Which of 12 crystals of space group P6_3mc has a maximum zone-centre phonon frequency without LO shift of 312 cm⁻¹, within 30 cm⁻¹? The maximum zone-centre phonon frequency without LO shift is calculated with PBEsol in VASP 6.6.1, one candidate at a time. Earlier calculations already give the bulk modulus of every candidate. Listed below.

| candidate | bulk modulus (GPa) |
|---|---|
| LiZnGe | 58 |
| TaAlC2 | 165 |
| LiMgSb | 34 |
| NbAlC2 | 158 |
| ZnBeS2 | 86 |
| CaAlPO | 81 |
| NaSnN | 58 |
| NaSnP | 34 |
| NaHgP | 33 |
| CuTeCN | 43 |
| RbSnAs | 27 |
| VInC2 | 150 |

For crystals of space group P6_3mc, a higher bulk modulus has mostly gone with a higher maximum zone-centre phonon frequency without LO shift in earlier results. This guides the choice here. The first crystal calculated is NbAlC2, giving 781 cm⁻¹. Since the last result is too high, tried ZnBeS2 (a lower bulk modulus, 86 GPa) and got 619 cm⁻¹. The value is too high, so the next pick has a lower bulk modulus. LiZnGe, with 58 GPa, gives 323 cm⁻¹. This is the crystal sought (target 312 cm⁻¹). Search stopped after three runs.